The question here is at which biaxial strain in the (010) plane the density of CoNiSiGe (P2_1/m) reaches 7.396 g/cm³, within 0.004 g/cm³. I answered it with PBEsol calculations in VASP. The set of possible settings is -2, -1, 0, +1 and +2 %, and no others can be run.

The first calculation is at +1 %. The result is 7.373 g/cm³. So far the result is too low. Since stretching a crystal usually lowers its density, the next setting should be -1 %. The run with -1 % gives 7.423 g/cm³. A linear estimate from the last two runs puts the target near +0.1 %. The closest setting I can use is 0 %. The result there is 7.398 g/cm³. This value is close enough to 7.396 g/cm³. No further runs are needed.